# Surface energy as a selection criterion for films with (111) faces

A crystal is sought among 9 films with (111) faces whose surface energy lies within 0.1 J/m² of 1.2 J/m². The candidates are calculated in turn with LDA, run in VASP 6.6.1. Earlier calculations give the following values of mean nearest-neighbour distance for the candidates.

\begin{tabular}{lrrr}
\hline
candidate & crystal structure & film & mean nearest-neighbour distance (Å) \\
\hline
Au(111) & fcc & 7.0 Å & 2.8665 \\
PtSn2(111) & fluorite & 7.6 Å & 2.7514 \\
AuSn2(111) & fluorite & 3.8 Å & 2.8431 \\
Mg3Cd(111) & Cu3Au type & 5.0 Å & 3.0590 \\
FeNi3(111) & Cu3Au type & 4.0 Å & 2.3578 \\
CoSi2(111) & fluorite & 12.2 Å & 2.2706 \\
NiSi2(111) & fluorite & 15.6 Å & 2.3037 \\
W(111) & bcc & 12.9 Å & 2.6010 \\
LuIn3(111) & Cu3Au type & 7.7 Å & 3.1043 \\
\hline
\end{tabular}

For films with (111) faces, earlier results suggest that a larger mean nearest-neighbour distance usually comes with a lower surface energy, so the choice follows that trend.

1. The first candidate is Mg3Cd(111). Its surface energy comes out as 0.7 J/m².
2. The last value is too low. Choosing a smaller mean nearest-neighbour distance leads to Au(111), with a mean nearest-neighbour distance of 2.8665 Å, which gives 1.2 J/m².

The search ends here after two runs: this crystal meets the target.